The question here is the biaxial strain in the (100) plane at which the volume per atom of SnO2 (rutile) comes to 11.695 Å³, within 0.010 Å³. It is answered by calculations with HISS in the unnamed code. Calculations can be done at -0.75, 0, +0.75 and +1.5 % and at no other setting.

A first calculation at 0 % yields 11.763 Å³. It is known that stretching a crystal usually gives it more volume. With the current value too high, the search continues at -0.75 %, which yields 11.697 Å³. This is within the tolerance, and the search ends.